### Locating a crystal of a given formation energy among crystals of space group F222

The study searches 8 crystals of space group F222 for one with a formation energy of -0.436 eV/atom, within 0.005 eV/atom. We compute the formation energy for one candidate after another, using PET-MAD-S 1.6 in UPET 0.3.1.

The following table lists the mean atomic mass, known beforehand for every candidate.

\begin{tabular}{lr}
\hline
candidate & mean atomic mass (u) \\
\hline
ZrWSi4 & 64.6 \\
TiTaSi4 & 56.9 \\
TiMoSi2Ge2 & 57.5 \\
TiNbSi2Ge2 & 57.0 \\
TiWSi4 & 57.3 \\
HfTiSi2Ge2 & 71.3 \\
Cd2CuAuPb2 & 150.0 \\
TiTaSi2Ge2 & 71.7 \\
\hline
\end{tabular}

The choice follows a trend in earlier results for crystals of space group F222: a higher mean atomic mass usually comes with a higher formation energy.

The first candidate is ZrWSi4, and its formation energy comes out as -0.306 eV/atom. Too high. The next candidate, TiTaSi4, has a lower mean atomic mass (56.9 u) and yields -0.511 eV/atom. A linear estimate from the last two results suggests a mean atomic mass of about 59.7 u. Among those left, TiMoSi2Ge2 is closest with 57.5 u. Its result is -0.342 eV/atom. The result exceeds the target. We therefore pick TiNbSi2Ge2, whose mean atomic mass is lower at 57.0 u, and obtain -0.439 eV/atom. It is the crystal the search is after, so no further candidate is checked.